## Screening point defects in crystals that contain selenium by change in volume per atom

Among 9 point defects in crystals that contain selenium, we seek one with a change in volume per atom of 1.045 % within 0.200 %. The calculations use PBE+D3(BJ) as implemented in the unnamed plane-wave code, one candidate at a time. Earlier calculations give the distance to the site's neighbours of each candidate, as listed below.

<table>
<tr><th>candidate</th><th>crystal structure</th><th>defect</th><th>mean distance to neighbours (Å)</th></tr>
<tr><td>WSeS</td><td>C2/m</td><td>Sb-doped, cell of 24 atoms</td><td>2.7703</td></tr>
<tr><td>Al4TeSeS2</td><td>P3m1</td><td>Ge-doped, cell of 32 atoms</td><td>2.5996</td></tr>
<tr><td>In4TeSeS2</td><td>P3m1</td><td>Bi-doped, cell of 32 atoms</td><td>2.8898</td></tr>
<tr><td>Mo2TeSe3</td><td>P3m1</td><td>Sb-doped, −1.5% biaxial strain in the (0001) plane, cell of 24 atoms</td><td>2.7374</td></tr>
<tr><td>Nb2W2Se3S5</td><td>P3m1</td><td>P-doped, cell of 36 atoms</td><td>2.4365</td></tr>
<tr><td>Sn4Te3Se2S3</td><td>Pm</td><td>Br-doped, cell of 24 atoms</td><td>2.9426</td></tr>
<tr><td>In8TeSe6S</td><td>Cm</td><td>12.5% Zn</td><td>2.5095</td></tr>
<tr><td>TaMoSeS3</td><td>P3m1</td><td>P-doped, cell of 24 atoms</td><td>2.4556</td></tr>
<tr><td>NbWSe4</td><td>P-6m2</td><td>25% Cl</td><td>2.5707</td></tr>
</table>

Earlier results for point defects in crystals that contain selenium show that a larger distance to the site's neighbours mostly goes with a larger change in volume per atom. This trend guides the choice of candidates.

The first candidate is P-doped TaMoSeS3. Its change in volume per atom comes out as -0.261 %. The value lies below the target, so we move to a larger distance to the site's neighbours. Ge-doped Al4TeSeS2 has 2.5996 Å and gives -1.189 %. The result for Ge-doped Al4TeSeS2 moved away from the target, against the rule of thumb. The distance to the site's neighbours is therefore not the only factor. The search continues. Since the value is below the target, we try Bi-doped In4TeSeS2, with a larger distance to the site's neighbours of 2.8898 Å. This gives 1.085 %. This crystal is therefore the one sought, and the search ends.